This entry records a search among 14 crystals that contain silicon for one with a maximum zone-centre phonon frequency without LO shift of 1061 cm⁻¹, within 30 cm⁻¹. Candidates are calculated one after another with PBE, using VASP. Previously calculated values of the mean nearest-neighbour distance are as follows for each candidate.

```
candidate	structure	mean nearest-neighbour distance (Å)
CoMoSi	half-Heusler	2.402
ZnSiP2	P3m1	2.267
Si7Ge	Cmm2	2.368
CdSiN2	R3m	1.846
SiSn	P-3m1	2.572
SiCO4	P4/nbm	1.526
Si3Ge5	P3m1	2.427
TaSi	Cmmm	2.597
Si3Sn	R3m	2.430
SiTeO4	Cmmm	1.881
TiSi2	fluorite	2.574
NiSi	Pnma	2.288
SiC3	P6_3mc	1.656
Si3C5	P-43m	1.746
```

Candidates are picked using a trend seen in earlier results for crystals that contain silicon, where a larger mean nearest-neighbour distance mostly goes with a lower maximum zone-centre phonon frequency without LO shift.

The first candidate is CoMoSi, with a maximum zone-centre phonon frequency without LO shift of 318 cm⁻¹. Too low, so SiCO4 is chosen next for its smaller mean nearest-neighbour distance of 1.526 Å. Its result is 1063 cm⁻¹. SiCO4 meets the target with 1063 cm⁻¹, after two runs.